### Selection by band gap among crystals of space group I-4

The task is to find which of 8 crystals of space group I-4 has a band gap of 1.555 eV, within 0.060 eV. The band gap is calculated for one candidate at a time with LDA in CP2K. The geometries were not relaxed in these calculations but taken from an earlier relaxation with PBE. The mean atomic mass of each candidate, known beforehand, is given in the table below.

```
candidate   mean atomic mass (u)
In2CdSe4                      94
Zr2SiGeO8                     34
In2HgSe4                     107
ZnIn2Se4                      87
CrAgMoBiO8                    49
AlCuSiSe4                     62
Mg2SiSnN4                     31
K2CdSiSe4                     67
```

The choice is guided by a trend seen in earlier results for crystals of space group I-4: where the mean atomic mass is higher, the band gap is mostly smaller. Starting with In2CdSe4, the result was 0.739 eV. The value lies below the target. The next calculation was for AlCuSiSe4, which has a lower mean atomic mass (62 u), and the result was 1.561 eV. This identifies the crystal in question, and no further candidates were examined.